**Screening of crystals that contain hydrogen for a given mean nearest-neighbour distance**

This report covers a search among 13 crystals that contain hydrogen for a mean nearest-neighbour distance of 1.1318 Å within 0.0600 Å. Each candidate is calculated separately with r2SCAN+D3(BJ) in VASP.

Values of mean atomic mass, available for all candidates, are given in the following table.

\begin{tabular}{lrr}
\hline
candidate & structure & mean atomic mass (u) \\
\hline
TeH3CCl3 & P2\_1/c & 31.12 \\
Ca5Ge3H & I4/mcm & 46.59 \\
ZnH2O2 & P-3m1 & 19.88 \\
SrCaH4 & P4/mmm & 21.96 \\
Si2H2O3 & R-3 & 15.17 \\
P3H5O10 & P-1 & 14.33 \\
H4C4NO & C2/c & 8.21 \\
MoH3F3 & R3m & 22.28 \\
K2CaH2Br2 & P4/mmm & 40.01 \\
H2O & C222\_1 & 6.00 \\
LuH2 & fluorite & 59.00 \\
H4CSN2 & Pnma & 9.51 \\
MnH4S2Cl2 & C2/m & 21.55 \\
\hline
\end{tabular}

For crystals that contain hydrogen, earlier results link a higher mean atomic mass to a mostly larger mean nearest-neighbour distance. The next candidate is chosen on that basis. The first candidate is K2CaH2Br2. Its mean nearest-neighbour distance comes out as 2.6934 Å. Too high. Moving to a lower mean atomic mass, H2O (6.00 u) is calculated and yields 1.0650 Å. Fitting a straight line to the last two results gives a mean atomic mass near 7.40 u. H4C4NO, with 8.21 u, is closest among those left and returns 1.1188 Å. The value agrees with 1.1318 Å within tolerance, which identifies this crystal as the one being searched for.